## Finding the biaxial strain in the (0001) plane that gives Si6SnC7 (R3m) the wanted in-plane stress

Using PET-OMat-S in UPET 0.3.1, we look for the biaxial strain in the (0001) plane at which Si6SnC7 (R3m) reaches an in-plane stress of -5.5 GPa, allowing 1.0 GPa either way. Runs can only be done at the following settings: -2, -1, +1 and +2 %.

The first result, at +2 %, is 8.8 GPa.

Running -1 % next gives -4.9 GPa. The choice of side comes from the fact that more stretching needs more tensile stress, and the value before it was too high. That lands within the tolerance, so we are done after two runs.